This memo describes a search for the biaxial strain in the (110) plane at which Bi2SeO2 (I4/mmm) has a mean nearest-neighbour distance of 2.5328 Å, within 0.0020 Å. Each run is a calculation with SevenNet-0 in SevenNet. Only the settings -0.8, 0, +0.8 and +1.6 % can be used for the calculations.

The search begins at −0.8 %. The result is 2.5276 Å. The value so far is too low. Since stretching a crystal usually moves its atoms apart, the next run moves to +0.8 %, which gives 2.5405 Å. A straight line through the last two runs reaches the target at about −0.16 %. The nearest available setting is 0 %, which gives 2.5372 Å. The search ends without a setting inside the tolerance. Settings −0.8 % and 0 % are neighbours, and their results bracket 2.5328 Å without either falling within range. Of the two, 0 % comes closest with 2.5372 Å. Interpolating linearly between them puts the target at about −0.37 %.

The table below lists every run described above, in the order in which they were carried out.

| strain (%) | mean nearest-neighbour distance (Å) |
|---|---|
| −0.8 | 2.5276 |
| 0.8 | 2.5405 |
| 0 | 2.5372 |